# Finding the pressure that gives Si4Ge3Pb2C3 (P3m1) a target lattice parameter c

We determine the pressure at which Si4Ge3Pb2C3 (P3m1) has a lattice parameter c of 21.30 Å. The tolerance is 0.01 Å. Calculations use rev-vdW-DF2 as implemented in VASP 6.6.1. Calculations are available only at 0, 0.5, 1 and 1.5 GPa.

We start at 0 GPa. This gives 21.35 Å. The result to date is too high. The next step follows from the fact that pressure usually shortens the lattice parameters. Setting 0.5 GPa gives 21.30 Å. This agrees with the target within the tolerance, and the search ends.